**Biaxial strain in the (10-10) plane required for a given density of Zn2CdHgS4 (P3m1)**

Calculations with SevenNet-l3i5+D3(BJ) in SevenNet were used to establish at which biaxial strain in the (10-10) plane the density of Zn2CdHgS4 (P3m1) comes to 5.24 g/cm³, with a tolerance of 0.01 g/cm³. Of all conceivable settings, runs are possible only at -1, 0, +1 and +2 %.

The first setting tested was 0 %, giving 5.29 g/cm³.

It is known that stretching a crystal usually lowers its density. Because the current value is too high, +2 % was chosen next, and it yielded 5.20 g/cm³.

A linear estimate from the last two results places the target near +1.1 %. The closest available setting is +1 %, which gave 5.24 g/cm³.

The target of 5.24 g/cm³ is thereby met within the tolerance, and the search was stopped.